# Strain along [11-20] under uniaxial stress as a handle on the minimum direct gap of MoSeS (R3m)

The task is to find the strain along [11-20] under uniaxial stress that brings the minimum direct gap of MoSeS (R3m) to 1.497 eV, within 0.008 eV, using rev-vdW-DF2 in CP2K 2026.2. The runs available to us cover -2, -1, 0, +1 and +2 %, and nothing in between.

We start at -2 % and get 1.654 eV. Look at where we started: an end of the range, and the value was already too high. Only one direction is left, so we go to 0 %, which gives 1.588 eV. From a linear estimate based on the last two runs, the target should be near +2.8 %, so the next run is at +2 %, the nearest available, giving 1.500 eV. Close enough to 1.497 eV, and the search ends after three runs.